### The surface energy of films with (10-10) faces and the search for a target value

Among 12 films with (10-10) faces, one with a surface energy of 0.53 J/m² (tolerance 0.10 J/m²) is sought. Each candidate is calculated in turn with PET-OMAD-S in UPET 0.3.1. Earlier calculations give the mean nearest-neighbour distance of each candidate:

| candidate | crystal structure | film | mean nearest-neighbour distance (Å) |
|---|---|---|---|
| TaNb3V2N6(10-10) | P-62m | 4.3 Å | 2.002 |
| HfNbAlC(10-10) | P-3m1 | 8.3 Å | 2.310 |
| Zr2HfN3(10-10) | P-3m1 | 8.4 Å | 2.141 |
| CdTe(10-10) | wurtzite | 12.1 Å | 2.768 |
| Na3Bi(10-10) | P6_3/mmc | 9.4 Å | 3.024 |
| NiAs(10-10) | NiAs type | 9.5 Å | 2.366 |
| Al2GaInO6(10-10) | P-3m1 | 5.4 Å | 1.866 |
| Sc2Al(10-10) | P6_3/mmc | 8.4 Å | 2.851 |
| Zn(10-10) | hcp | 9.2 Å | 2.617 |
| ZnHgSe2(10-10) | P6_3mc | 3.7 Å | 2.417 |
| AlSb(10-10) | wurtzite | 15.0 Å | 2.640 |
| TiSiC2(10-10) | P6_3mc | 5.5 Å | 1.856 |

For films with (10-10) faces, earlier results link a larger mean nearest-neighbour distance mostly to a lower surface energy. The next candidate is picked accordingly.

Start with Al2GaInO6(10-10): 1.00 J/m². To come down, the search turns to a larger mean nearest-neighbour distance: TaNb3V2N6(10-10) (mean nearest-neighbour distance 2.002 Å) yields 2.75 J/m². TaNb3V2N6(10-10) contradicts the rule of thumb, moving away from the target. The mean nearest-neighbour distance is not all that counts, and the search goes on. To come down, the search turns to a larger mean nearest-neighbour distance: Na3Bi(10-10) (mean nearest-neighbour distance 3.024 Å) yields 0.57 J/m². So this crystal is the one sought.